## Finding the biaxial strain in the (100) plane at which ZrHf3Se8 (C2/m) reaches a target in-plane stress

We look for the biaxial strain in the (100) plane that brings the in-plane stress of ZrHf3Se8 (C2/m) to -2.9 GPa (tolerance 0.3 GPa), using PBE+D3(BJ) in VASP 6.6.1. Runs are possible only at -2, -1, +1 and +2 %.

A run at -1 % opens the search with -1.4 GPa.

Because more stretching needs more tensile stress, a value that is too high calls for a step toward -2 %. That run yields -2.7 GPa.

This lies within the tolerance, so the search ends after two runs.